Looking for the right density among crystals that contain sulfur

Among 9 crystals that contain sulfur, the aim is one with a density of 4.538 g/cm³, give or take 0.080 g/cm³. The density is calculated with rev-vdW-DF2 in VASP 6.6.1 for one candidate after another. The table below lists the mean atomic mass of each candidate, known beforehand.

| candidate | mean atomic mass (u) |
|---|---|
| GeSn2Se3S3 (Cm) | 71.46 |
| Co2P2Se3S3 (R3) | 51.29 |
| ReMo3TeSe2S5 (Pm) | 76.66 |
| Sn4AsS2Cl (Pm) | 81.17 |
| In4Te2SeS (Cm) | 103.19 |
| GeSn4Se8S2 (P3m1) | 82.89 |
| NbSn3SeS7 (P3m1) | 62.70 |
| HfWTe3S (P-3m1) | 129.53 |
| Zr2Sn2Se3S5 (Pm) | 68.09 |

Earlier results for crystals that contain sulfur show that those with a higher mean atomic mass mostly have a higher density as well, which helps guide the choice.

1. Starting with GeSn4Se8S2, the calculation gives 5.540 g/cm³.
2. Since the value is above the target, NbSn3SeS7 follows, its mean atomic mass of 62.70 u being lower. It returns 4.610 g/cm³.

That matches the target of 4.538 g/cm³, so this crystal is the one sought.